Targeting a given defect formation energy within nitrogen interstitials in crystals that contain nitrogen

Among 9 nitrogen interstitials in crystals that contain nitrogen, we seek one whose defect formation energy is -1.8 eV within 0.2 eV, calculating candidates one by one with PBEsol in the unnamed plane-wave code. Values of the maximum shift of a host atom, known from earlier calculations, are given for each candidate in the table below.

| candidate | crystal structure | defect | max. shift of a host atom (Å) |
|---|---|---|---|
| Zr5HfN6 | C2/m | N interstitial, cell of 25 atoms | 0.3 |
| Sc3AlIn2N6 | P31m | N interstitial, cell of 37 atoms | 0.2 |
| Si3N4 | I-43d | N interstitial, cell of 29 atoms | 0.5 |
| CrMoCN | P-6m2 | N interstitial, cell of 33 atoms | 0.5 |
| Nb4CN2 | I-4m2 | N interstitial, cell of 36 atoms | 0.0 |
| LaIn2N3 | P-3m1 | N interstitial, cell of 25 atoms | 0.4 |
| Ta4Nb4CN3 | P3m1 | N interstitial, cell of 49 atoms | 0.1 |
| V6WN7 | R-3 | N interstitial, cell of 29 atoms | 0.6 |
| Y2Sc3N5 | R-3m | N interstitial, cell of 41 atoms | 0.6 |

Earlier results show a trend among nitrogen interstitials in crystals that contain nitrogen: the maximum shift of a host atom and the defect formation energy mostly rise together, so a larger maximum shift of a host atom points to a higher defect formation energy. The candidates are chosen accordingly.

The first candidate is the N interstitial in Zr5HfN6, with a defect formation energy of 3.0 eV.

With the result above the target, the search moves to a smaller maximum shift of a host atom and takes the N interstitial in Nb4CN2 (0.0 Å), which gives -1.8 eV.

With this result the crystal sought is found, and no further candidates are examined.